Problem: find the strain along [001] under uniaxial stress for which the band gap of SiO2 (rutile) equals 4.914 eV within a tolerance of 0.040 eV. Calculations use PBEsol in Quantum ESPRESSO 7.5. Consider only 0, +1.5, +3 and +4.5 %, since runs at any other setting are not possible here.

At 0 %, the calculation yields 5.372 eV. At the outermost setting the value is too high. The remaining candidates all lie on one side, and the next is +3 %. This run gives 4.987 eV. The value moved toward the target but did not reach it, so we continue to +4.5 %. The result is 4.800 eV. Result. Between +3 % and +4.5 % there is no further setting, and the target 4.914 eV lies between their results. Neither is within the tolerance. The best available choice is +3 %, which gives 4.987 eV. Interpolating linearly, the target corresponds to about +3.6 %.